The aim is a formation energy of −0.2032 eV/atom for AlGa3In2As6 (Cm), within 0.0200 eV/atom, and the setting to vary is the share of Ga replaced by B. Each run is an optB88-vdW calculation in SIESTA 5.4.2. The runs I have available cover 0, 33.3, 66.7 and 100 % and nothing in between.

To start, I take 100 % and get 0.0358 eV/atom. My first run used a setting at one end of the range, and the value came out too high. That leaves settings on one side only, so I try 33.3 % next, which gives −0.2083 eV/atom. That is within the tolerance, so I stop here.